Searching films that contain tin for a given work function

Target: a work function of 3.94 eV, within 0.03 eV. Candidates: 12 films that contain tin. Each is calculated in turn with PBEsol, using VASP. The mean nearest-neighbour distance of each candidate is known from earlier calculations and listed below.

| candidate | crystal structure | film | mean nearest-neighbour distance (Å) |
|---|---|---|---|
| SnSb(110) | P4/mmm | 8.7 Å | 2.9043 |
| LiPd2Sn(110) | Heusler | 8.9 Å | 2.6326 |
| NiCuAgSn(100) | Pmn2_1 | 6.5 Å | 2.6081 |
| NiAu2Sn3(110) | – | 15 Å, Ni at the surface | 2.7523 |
| Hf2NiPtSn2(11-20) | R3m | 8.7 Å | 2.5774 |
| AuPdSn8(010) | C222 | 11.6 Å | 2.7705 |
| CuAuSn(001) | I4/mmm | 19.2 Å | 2.6949 |
| InAu2Sn(100) | Pmn2_1 | 8.1 Å | 2.7881 |
| Tl2NiSnTe4(100) | I-42m | 12.5 Å | 2.7433 |
| LiCdPtSn(110) | F-43m | 4.6 Å | 2.7616 |
| SrCaSn(010) | Pnma | 7.7 Å | 3.1589 |
| CuAuSn2(001) | Pnnm | 8.6 Å | 2.6627 |

Earlier results for films that contain tin show that those with a larger mean nearest-neighbour distance mostly have a smaller work function. This guides the choice.

The first candidate is LiCdPtSn(110). Its work function comes out as 4.20 eV. The value exceeds the target, so the choice moves to a larger mean nearest-neighbour distance. SnSb(110) (2.9043 Å) gives 3.93 eV. With this result the target 3.94 eV is met, and this crystal is the answer.